At which pressure does the Drude plasma energy of Cd (hcp) reach 8.218 eV, within 0.008 eV? Calculations with PBEsol in VASP answer this. Only the values 0, 2, 4 and 8 GPa can be sampled in the calculations.

We start at 0 GPa. The result is 8.059 eV.

Run one used the outermost setting, and the value came out too low. The remaining settings are all on one side. The search moved to 4 GPa. This run gave 8.196 eV.

The step went the right way. Going further, to 8 GPa, gives 8.220 eV.

This result lies close enough to the target of 8.218 eV. The search stops after three runs.